Biaxial strain in the (001) plane needed to reach a target density for TiFe2Sn (Heusler)

Sought here is the biaxial strain in the (001) plane that gives TiFe2Sn (Heusler) a density of 8.59 g/cm³ within 0.02 g/cm³. The values come from PET-OMat-S in UPET 0.3.1. At settings other than -2.4, -1.6, -0.8 and 0 %, no runs can be done.

At 0 %, the first run gives 8.37 g/cm³. Next is -0.8 %, chosen because stretching a crystal usually lowers its density and the value so far is too low. It gives 8.46 g/cm³. A straight line through the last two runs reaches the target at about -1.96 %. The nearest available setting, -1.6 %, gives 8.54 g/cm³. Drawing a straight line through the last two points puts the target near -2.10 %, so -2.4 % comes next and gives 8.62 g/cm³. The search ends without a match. Results for -2.4 % and -1.6 %, which are neighbours among the available settings, lie on either side of 8.59 g/cm³, yet both fall outside the tolerance. The nearer one is -2.4 %, with 8.62 g/cm³. Linear interpolation puts the target at roughly -2.10 %.